The question is which biaxial strain in the (0001) plane gives CdCN2 (R-3m) a maximum zone-centre phonon frequency without LO shift of 2049.5 cm⁻¹, with a tolerance of 1.0 cm⁻¹. Runs with r2SCAN in the unnamed plane-wave code settle it. We can run the calculation only at -1, -0.5, 0, +0.5 and +1 %.

A first calculation at −1 % returns 2051.7 cm⁻¹.

With the first run at the outermost setting and its value too high, all remaining settings lie on a single side. The calculation therefore continues with 0 %, which yields 2041.8 cm⁻¹.

The runs at −1 % and 0 % lie on either side of the target, so −0.5 %, between them, comes next. It returns 2046.7 cm⁻¹.

Between the neighbouring settings −1 % and −0.5 % the result passes the target of 2049.5 cm⁻¹, but neither of them lands within the tolerance. The nearest result belongs to −1 % and equals 2051.7 cm⁻¹. A straight line through both results meets the target at roughly −0.78 %.